### Picking one of the crystals that contain molybdenum by its volume per atom

Question: which of 15 crystals that contain molybdenum reaches a volume per atom of 17.151 Å³, within 0.300 Å³? Candidates are taken one by one and calculated with r2SCAN+SOC in the unnamed code. We already have the mean atomic mass for all candidates, as listed here.

| candidate | structure | mean atomic mass (u) |
|---|---|---|
| MoN | P6_3/mmc | 54.98 |
| HfTaMo4 | Cmmm | 123.87 |
| V3Mo2 | R-3m | 68.95 |
| ZrMoN2 | P-6m2 | 53.80 |
| TiMoSi4 | P4/mmm | 42.69 |
| Mo4C3 | Cmmm | 59.98 |
| Pd5Mo | P-62m | 104.68 |
| WMo3N4 | P-6m2 | 65.96 |
| NbMo | CsCl type | 94.43 |
| Ta5Mo3 | P4/mmm | 149.07 |
| NbMoSi4 | P4/mmm | 50.20 |
| Al2Mo | P6/mmm | 49.97 |
| Ti3MoC4 | I4/mmm | 35.95 |
| TiTaMo2 | Heusler | 105.18 |
| GaMo3 | Pm-3n | 89.39 |

Among crystals that contain molybdenum, a higher mean atomic mass has mostly gone with a larger volume per atom in earlier results. The search uses this to pick candidates. We start with Pd5Mo. Its volume per atom comes out as 14.838 Å³. The value falls short, so the next choice is Ta5Mo3, with a higher mean atomic mass of 149.07 u. It comes out at 16.965 Å³. Since this lies within the tolerance, the search ends with this crystal.